The aim of this series is to determine at which biaxial strain in the (001) plane the density of TaNbP2 (Pc) reaches 9.25 g/cm³, within 0.02 g/cm³. Calculations with LDA in VASP 6.6.1 are used to answer this. Only the settings -1.5, -0.75, 0, +0.75 and +1.5 % are open to calculation in the present work.

The initial run was made at 0 % and produced 9.10 g/cm³. Because stretching a crystal usually lowers its density, a value that is too low indicates which side of the range to pursue. The run at -1.5 % was chosen on that basis and yields 9.25 g/cm³. The search is therefore complete: -1.5 % gives 9.25 g/cm³, which meets the target.